Using PBE in Quantum ESPRESSO 7.5, we look for the biaxial strain in the (0001) plane at which the density of RbPb2PBr2 (P-6m2) comes to 5.634 g/cm³, with a tolerance of 0.020 g/cm³. Our runs are limited to the settings -2, -1, 0, +1 and +2 %.

We begin with a run at 0 %, which gives 5.710 g/cm³. The current value is too high, and stretching a crystal usually lowers its density. The next setting is therefore +2 %. It returns 5.558 g/cm³. Drawing a straight line through the last two results, we place the target at about +1.0 %. At +1 %, the nearest setting we can use, the result is 5.633 g/cm³. The search stops here, with three runs in total, because this value matches 5.634 g/cm³ closely enough.